Question: which share of K replaced by Cs gives K4Ag2BiSb (Amm2) a density of 4.682 g/cm³, within 0.050 g/cm³? It is answered by runs with PBE in GPAW. Runs can be done only at 0, 25, 50, 75 and 100 %.

A first calculation at 25 % yields 4.311 g/cm³. One run cannot tell which way raises the value, so the next is at 0 %. It gives 4.055 g/cm³. A straight line through the last two runs reaches the target at about 61 %. The nearest available setting is 50 %, which gives 4.523 g/cm³. The straight line through the last two points meets the target near 67 %. Next, then, is 75 %, with 4.774 g/cm³. The target of 4.682 g/cm³ lies between the results for 50 % and 75 %, which are neighbouring settings, but neither result is within the tolerance. The closest is 75 %, with 4.774 g/cm³. A straight line between the two results reaches the target at about 66 %.